Exercise: find the volume per atom for which the pressure of W (diamond) equals 0.5 GPa to within 1.0 GPa. We use revPBE, as implemented in the unnamed code. Only the settings 22.107, 24.118, 25.122, 26.127 and 28.136 Å³ are available for the calculations.

We begin at 24.118 Å³. The result is 5.1 GPa. Physics helps here: a smaller volume means a higher pressure. The current value is too high. So we move to 25.122 Å³. Its result is 0.0 GPa. The value matches the target within the tolerance. The search is complete after two runs. The exact target of 0.5 GPa would correspond, by interpolation, to about 25.02 Å³.